### Band gap of WMoS4 (P-6m2) as a function of biaxial strain in the (0001) plane

The target is a band gap of 1.026 eV for WMoS4 (P-6m2), to within 0.020 eV. The setting varied is biaxial strain in the (0001) plane, and each run uses r2SCAN in VASP. All structures were first relaxed with PBE+D3(BJ). The data cover the settings -3, -1.5, 0, +1.5 and +3 % and no others.

Starting at +3 % yields 0.478 eV. Too low a value at the very first setting, which lies at one end of the range, leaves settings on one side only. Of these, 0 % is tried next and gives 0.920 eV. A further step in the same direction, to −3 %, returns 1.013 eV. Here the result is close enough to 1.026 eV to fall within the tolerance, which ends the search.